The question was at which share of Ti replaced by Zr the longitudinal speed of sound of TiB2 (P6/mmm) would reach 10.750 km/s, within 0.100 km/s, and we answered it with PBEsol calculations in VASP. Only the settings 0, 33.3, 66.7 and 100 % are admissible for the calculations.

The first run, at 100 %, gave 9.635 km/s.

That first run, at the outermost setting, gave a value that was too low. Nothing lay past it, so we went the other way to 33.3 %, and the result was 10.731 km/s.

This result was close enough to the target of 10.750 km/s, and the search ended after two runs.